We searched 11 crystals that contain zinc for a minimum direct gap of 0.6 eV (tolerance 0.1 eV), calculating one candidate after another with rSCAN in VASP 6.6.1. Before the calculations, the structures were relaxed using r2SCAN. Known values of the mean atomic mass for the candidates are as follows.

| candidate | mean atomic mass (u) |
|---|---|
| ZnIn4CdO8 (F-43m) | 55 |
| ZnCdSi4O10 (Amm2) | 28 |
| MgZnO2 (Cmmm) | 30 |
| Mg5Zn2O7 (Immm) | 26 |
| ZnCdTe2 (Pmn2_1) | 108 |
| CaZn3O4 (Amm2) | 38 |
| Zn2CdHgTe4 (R3m) | 119 |
| MgZnCd3Te4Se (C222) | 102 |
| ZnCdO2 (Pmn2_1) | 52 |
| MgZn4O5 (Cm) | 37 |
| Mg3Zn2Cd3S8 (Pm) | 50 |

For crystals that contain zinc, earlier results show that a higher mean atomic mass mostly goes with a smaller minimum direct gap. The choice of candidate follows this.

First up is MgZnO2: its minimum direct gap comes out at 2.6 eV. That is too high, so next is a crystal with a higher mean atomic mass: MgZnCd3Te4Se, at 102 u. It gives 1.4 eV. Too high. A higher mean atomic mass should help, so Zn2CdHgTe4 (119 u) comes next, giving 0.6 eV. That identifies the crystal sought, and no further candidates are needed.